For ZrTiO4 (Pmn2_1), we look for the biaxial strain in the (001) plane that brings the volume per atom to 11.83 Å³, allowing a tolerance of 0.01 Å³. Each run is a PBE calculation in VASP. We are restricted here to a fixed set of settings, namely -1.5, -1, -0.5 and 0 %.

We start with -1 % and obtain 11.78 Å³. The result is too low. Physics helps with the next choice here: stretching a crystal usually gives it more volume. Following this, we move to 0 %, which gives 11.88 Å³. By a linear estimate through the last two runs, the target lies near -0.50 %. The run at -0.5 %, the nearest available setting, gives 11.83 Å³. Since this falls within the tolerance, the search ends after three runs.

To close, the runs are set out below in the sequence in which they were done.

| strain (%) | volume per atom (Å³) |
|---|---|
| -1 | 11.78 |
| 0 | 11.88 |
| -0.5 | 11.83 |